**Search for a target band gap among crystals that contain barium**

The aim is to find, among 12 crystals that contain barium, one with a band gap of 0.8 eV within 0.1 eV. Candidates are calculated one after the other with LDA in GPAW. Before these calculations, all structures had been relaxed with PBE.

Each candidate's mean atomic mass is known beforehand and is given here.

\begin{tabular}{lr}
\hline
candidate & mean atomic mass (u) \\
\hline
BaP2 (P6/mmm) & 66.4 \\
Ba2NbBiO6 (Amm2) & 67.3 \\
BaTiAl2O6 (R-3) & 33.5 \\
BaTi2PbO6 (R3m) & 53.6 \\
BaClF (P4/nmm) & 63.9 \\
BaNaHfBiO6 (F-43m) & 64.4 \\
Ba3TiO5 (I4/mcm) & 60.0 \\
BaAl2PbO6 (R32) & 49.4 \\
Ba4ZrHf2TiO12 (I4mm) & 61.9 \\
Ba2SrTi3O9 (P3m1) & 43.3 \\
BaRu2P2 (I4/mmm) & 80.3 \\
BaSi2 (Pnma) & 64.5 \\
\hline
\end{tabular}

For crystals that contain barium, earlier results indicate that the band gap is mostly smaller where the mean atomic mass is higher. The choice of candidates follows this.

We start with Ba4ZrHf2TiO12, which gives 2.6 eV. The value is too high, so we turn to BaRu2P2, whose mean atomic mass is higher at 80.3 u. Its result is 0.0 eV. The result falls short of the target. The next candidate therefore has a lower mean atomic mass: Ba2NbBiO6 (67.3 u), which gives 0.8 eV. The crystal matches the target value 0.8 eV within the tolerance, which ends the search.